### The pressure at which TiCo3Ru3Mo (P4mm) reaches a target lattice parameter c

For TiCo3Ru3Mo (P4mm), we search for the pressure that gives a lattice parameter c of 7.476 Å within 0.004 Å. The calculations use PET-MAD-S 1.6 in UPET. Only the settings 0, 2, 4 and 6 GPa are open to calculation.

The search begins at 0 GPa, where the result is 7.530 Å. The current result is too high. It is known that pressure usually shortens the lattice parameters. The search accordingly steps to 2 GPa, where the value becomes 7.508 Å. A linear estimate from the last two runs places the target near 4.9 GPa. We run at 4 GPa, the closest setting available, and obtain 7.487 Å. This moves toward the target without reaching it, so the next run lies further on, at 6 GPa. It gives 7.466 Å. The target of 7.476 Å lies between the results for 4 GPa and 6 GPa, two neighbouring settings, but neither result falls within the tolerance. The closer of the two is 6 GPa, with 7.466 Å. A straight line between both results reaches the target at about 5.0 GPa.

The table below lists every run described above in the order in which it was made.

```
pressure (GPa)  c (Å)
0               7.530
2               7.508
4               7.487
6               7.466
```